The question addressed here is which of 11 crystals that contain cadmium reaches an effective electron mass of 0.143 mₑ, allowing a deviation of 0.020 mₑ. Candidates were calculated singly with PBE in VASP 6.6.1. The minimum direct gap of each candidate is known from earlier calculations and is listed in the table below.

| candidate | structure | minimum direct gap (eV) |
|---|---|---|
| Cd5SeS4 | R3m | 0.678 |
| MgZn2CdTe2Se2 | Cmm2 | 0.872 |
| BeCd3Te2Se2 | P3m1 | 0.400 |
| ZnCd3Te3Se | R3m | 0.356 |
| Sc4CdAs4S | R3m | 1.407 |
| BeCd2HgTe4 | Pm | 0.563 |
| Mg2BeCd2Te5 | R3m | 1.342 |
| Cd2PbSe2S | I-4m2 | 1.100 |
| Rb2CdSe2O6 | R-3m | 3.639 |
| Na2CdSe2O6 | R-3m | 3.766 |
| Cd2SiSnN4 | Pc | 0.611 |

Among crystals that contain cadmium, a larger minimum direct gap has in earlier results mostly gone together with a larger effective electron mass, and the search makes use of this.

For BeCd3Te2Se2, the first candidate, the calculated effective electron mass is 0.083 mₑ.

The next candidate is Cd2SiSnN4, selected for its larger minimum direct gap of 0.611 eV, since the previous value was too low. Its result is 0.127 mₑ.

This is the crystal that was looked for, and the search concludes after two runs.